Among 9 crystals that contain sulfur, we look for a crystal whose Fermi velocity equals 7.549 ×10⁵ m/s within 0.200 ×10⁵ m/s. Each candidate is calculated in turn with HSE06 in the unnamed plane-wave code.

For every candidate, the mean atomic mass is already known and appears in the following table.

| candidate | structure | mean atomic mass (u) |
|---|---|---|
| HfS | NiAs type | 105 |
| GaS | rock salt | 51 |
| ZrS | rock salt | 62 |
| TiS | NiAs type | 40 |
| CoS | NiAs type | 45 |
| TaS | NiAs type | 107 |
| NbS | NiAs type | 62 |
| VS | NiAs type | 42 |
| NbS | WC type | 62 |

For crystals that contain sulfur, earlier results link a higher mean atomic mass to a higher Fermi velocity in most cases, which directs the search.

The first candidate, TiS, gives 3.254 ×10⁵ m/s. To bring the value up, we select HfS, whose mean atomic mass of 105 u is higher, and obtain 5.132 ×10⁵ m/s. Being below the target, this points to a crystal with a higher mean atomic mass, and TaS, at 107 u, yields 7.615 ×10⁵ m/s. This crystal is the one sought, and the search ends.